At which pressure does the volume per atom of H2C9S2N2Cl2 (P-1) reach 12.58 Å³, within 0.08 Å³? I answer this question with HSE06+D3 calculations in VASP 6.6.1. For this question, I am limited to 0, 0.5, 1, 1.5 and 2 GPa.

I begin at 0 GPa, which gives 14.22 Å³.

My result is too high at this point. Since pressure lowers the volume per atom, the next setting should be 0.5 GPa. It gives 13.65 Å³.

The linear estimate from the last two runs puts the target at about 1.44 GPa. The nearest setting I can use is 1.5 GPa, and there I get 12.86 Å³.

If I draw a straight line through the last two results, it meets the target near 1.85 GPa. I run the closest available setting, 2 GPa, and obtain 12.56 Å³.

That meets the tolerance, and the search is complete.